The goal is to find the biaxial strain in the (11-20) plane that brings the minimum direct gap of Mg2PBr (R3m) to 1.93 eV, with a tolerance of 0.01 eV. Each run is a GLLB-SC calculation in GPAW. For the geometry, we used structures that had already been relaxed with PBE. The available runs cover -3, -2, -1 and 0 %, and no other settings.

We start at 0 % and get 2.08 eV. Our first run sat at the end of the range of settings, and its value came out too high. Only settings on one side remain, so we try −1 % next, which gives 2.00 eV. From a straight line through the last two points, the target should lie near −1.9 %. The closest setting we can use is −2 %, and there the result is 1.93 eV. We are within the tolerance now, so the search stops here after three runs.